We determine the strain along [1-100] under uniaxial stress at which Hf2Ti2C3N (R3m) attains a uniaxial stress of -6.93 GPa to within 0.60 GPa, using PET-OMAD-S in UPET. Runs can be carried out only at -1.6, -0.8, +0.8 and +1.6 %, with no intermediate settings.

The search begins at +0.8 %, with a result of 3.15 GPa. -0.8 % is chosen next because the value is too high and more stretching needs more tensile stress. This run gives -3.33 GPa. From a straight line through the last two runs, the target lies near -1.69 %. Running at the nearest setting, -1.6 %, yields -6.72 GPa. The result is close enough to the target of -6.93 GPa, so no further runs are needed.